### Searching crystals of space group I-4 for a target shear modulus

Which of these 11 crystals of space group I-4 has a shear modulus of 82.43 GPa, within 3.00 GPa? I calculate the shear modulus one candidate at a time, with SevenNet-0+D3(BJ) in SevenNet. Earlier calculations give the formation energy of each candidate:

```
candidate    formation energy (eV/atom)
MgCdGe2As4                        −0.15
ZnAlGaSiAs4                       −0.26
ZrHfTiGeO8                        −3.01
ZrHfGe2O8                         −2.68
BSbO4                             −1.68
ZrHfSiGeO8                        −2.93
In2HgS4                           −0.53
SiGeSn2O8                         −1.93
BaCaW2S8                          −1.12
YNbSi2O8                          −2.91
Li2GePbTe4                        −0.43
```

I rely on a trend seen in earlier results for crystals of space group I-4: a higher formation energy usually means a lower shear modulus.

I start with BSbO4. Its shear modulus comes out at 20.90 GPa. That is below the target. Next is ZrHfSiGeO8, with a lower formation energy of −2.93 eV/atom. Result: 91.86 GPa. A straight line through the last two results puts the target at a formation energy of about −2.76 eV/atom. Of those left, ZrHfGe2O8 comes nearest, at −2.68 eV/atom. It gives 83.04 GPa. This crystal fits, which ends the search.